# Screening crystals of space group R3m for a given value of density

This section searches 9 crystals of space group R3m for one whose density is 4.77 g/cm³, within 0.06 g/cm³. Each candidate is calculated in turn with PBEsol in ABINIT. The mean atomic mass of each candidate is already known and is listed below.

\begin{tabular}{lr}
\hline
candidate & mean atomic mass (u) \\
\hline
BSbAsP & 59.6 \\
GaAlN2 & 31.2 \\
Ga4AsP3 & 55.8 \\
MgTe & 76.0 \\
MgS & 28.2 \\
Zn2SeS & 60.4 \\
MgSe & 51.6 \\
AlIn3As2P2 & 72.9 \\
KNbS3 & 45.6 \\
\hline
\end{tabular}

Earlier results for crystals of space group R3m show that those with a higher mean atomic mass mostly have a higher density. This guides the choice of the next candidate.

The first candidate is MgS, and its density comes out as 2.07 g/cm³.

With the value too low, a candidate with a higher mean atomic mass follows. AlIn3As2P2, whose mean atomic mass is 72.9 u, gives 4.76 g/cm³.

This is the crystal sought, since its result meets the target of 4.77 g/cm³.